Locating the share of Te replaced by As at which CdPbTeS (R3m) attains a target lattice parameter a

Objective: the share of Te replaced by As at which CdPbTeS (R3m) has a lattice parameter a of 4.253 Å, to within 0.002 Å. Method: MACE-MPA-0 as implemented in MACE. Calculations are available only at the following settings: 0, 7.69, 14.29 and 25 %.

At 14.29 %, the initial calculation yields 4.235 Å.

Since the value is too low and its dependence on the setting is unknown, a second point at 7.69 % is calculated: 4.243 Å.

The step went the right way but fell short. A run further on, at 0 %, yields 4.253 Å.

With this result inside the tolerance, the search concludes after three runs.